## Setting the density of La2O3 (P-3m1) by variation of biaxial strain in the (10-10) plane

For La2O3 (P-3m1), the biaxial strain in the (10-10) plane was sought at which the density equalled 6.765 g/cm³ to within 0.010 g/cm³. The density was calculated with PET-MAD-S 1.6 using UPET. Only the settings -2.4, -1.2, 0, +1.2 and +2.4 % were accessible to the calculations.

A first calculation was carried out at +1.2 % and gave 6.573 g/cm³.

The current value was too low, and because stretching a crystal usually lowers its density, the search turned to the side this implied. At 0 % the result was 6.640 g/cm³.

Drawing a straight line through the two most recent results gave an estimate of about −2.2 %. At −2.4 %, the nearest setting available, the value was 6.762 g/cm³.

This met the target of 6.765 g/cm³ within the tolerance, and no further runs were made.